To find a volume per atom of 25.1 Å³ within 0.7 Å³ among 14 crystals that contain tellurium, the candidates are calculated one by one with PBE in VASP 6.6.1.

The table below lists each candidate together with its mean atomic mass, which is known beforehand.

<table>
<tr><th>candidate</th><th>structure</th><th>mean atomic mass (u)</th></tr>
<tr><td>SiTeS</td><td>P4/mmm</td><td>63</td></tr>
<tr><td>Si3Bi2Te2</td><td>P-3m1</td><td>108</td></tr>
<tr><td>BiTe3O2</td><td>P-4m2</td><td>104</td></tr>
<tr><td>In3SbTe2</td><td>P-3m1</td><td>120</td></tr>
<tr><td>MgCd3Te4</td><td>C2</td><td>109</td></tr>
<tr><td>KTe2C4</td><td>P6/mmm</td><td>49</td></tr>
<tr><td>SiTe2</td><td>fluorite</td><td>94</td></tr>
<tr><td>Sn2TeO3</td><td>Cmmm</td><td>69</td></tr>
<tr><td>Sn2TeS</td><td>P6_3/mmc</td><td>99</td></tr>
<tr><td>TeSe3</td><td>Cmmm</td><td>91</td></tr>
<tr><td>Y2Te</td><td>antifluorite</td><td>102</td></tr>
<tr><td>P2Te</td><td>P1</td><td>63</td></tr>
<tr><td>Sn4Te</td><td>P4/mmm</td><td>120</td></tr>
<tr><td>SiTe</td><td>P-1</td><td>78</td></tr>
</table>

The choice of candidates is guided by earlier results for crystals that contain tellurium, in which a higher mean atomic mass mostly coincides with a larger volume per atom.

The search starts with In3SbTe2, whose volume per atom comes out as 30.2 Å³. The result lies above the target. The search therefore moves to Y2Te, whose mean atomic mass is lower at 102 u, and obtains 30.8 Å³. The calculation for Y2Te did not bring the result closer to the target, which shows that factors other than the mean atomic mass play a part. The search goes on. To bring the value down, the next candidate is TeSe3, with a lower mean atomic mass of 91 u. Its result is 25.1 Å³. With this result the search for a crystal matching 25.1 Å³ is complete.